Finding the thickness of a film with (001) faces that gives BaSe (rock salt) a chosen electron affinity

Which thickness of a film with (001) faces gives BaSe (rock salt) an electron affinity of 1.747 eV? The tolerance is 0.020 eV. Runs with PBE0@PBE in GPAW settle this. Relaxation of the structures was done separately, with r2SCAN. Each run must use one of the settings 6.7, 10, 13.3 and 16.7 Å.

The first run, at 10 Å, gives 1.653 eV. This is too low. One run does not show which way to go. A second run at 6.7 Å gives 1.431 eV. The last step went the wrong way. The next run is on the other side, at 16.7 Å. It gives 1.755 eV. The tolerance is met. The search is complete after three runs.